Search for a target minimum direct gap among crystals that contain bismuth

This section searches 10 crystals that contain bismuth for a crystal with a minimum direct gap of 0.69 eV, allowing a deviation of 0.07 eV. Calculations with PBE+D3(BJ) in GPAW 26.7.0 are carried out for one candidate after another.

Earlier calculations give the mean nearest-neighbour distance of each candidate, as listed in the following table.

| candidate | structure | mean nearest-neighbour distance (Å) |
|---|---|---|
| TiHgBi2O6 | P4mm | 2.01 |
| NbBiCl8 | C2/m | 2.43 |
| PbBi4Te7 | P-3m1 | 3.12 |
| BiAsTeSe2 | R3m | 2.80 |
| Bi2Se3 | Pnma | 2.81 |
| AlBiO3 | R3c | 1.98 |
| BiSbTeSe2 | P2/m | 2.89 |
| NaBiS2 | R-3m | 2.84 |
| BaLiBi | P-62m | 3.28 |
| CaMg2Bi2 | P-3m1 | 2.98 |

For crystals that contain bismuth, earlier results show a general trend: where the mean nearest-neighbour distance is larger, the minimum direct gap is mostly smaller. This trend guides the choice.

1. The first calculation is made for NaBiS2 and yields 1.55 eV.
2. This is too high, so the next candidate should have a larger mean nearest-neighbour distance: BaLiBi, with 3.28 Å. It gives 0.50 eV.
3. The last two results, joined by a straight line, indicate a mean nearest-neighbour distance of about 3.20 Å. The next candidate is therefore PbBi4Te7, whose mean nearest-neighbour distance of 3.12 Å is closest, and the calculation gives 0.32 eV.
4. The value for PbBi4Te7 runs against the expected trend and lies further from the target. Other factors besides the mean nearest-neighbour distance play a part, and the search continues. Since the result is below the target, a crystal with a smaller mean nearest-neighbour distance is chosen next. This is CaMg2Bi2, whose mean nearest-neighbour distance is 2.98 Å, and its result is 0.71 eV.

That result is within the tolerance, so this is the crystal that was sought.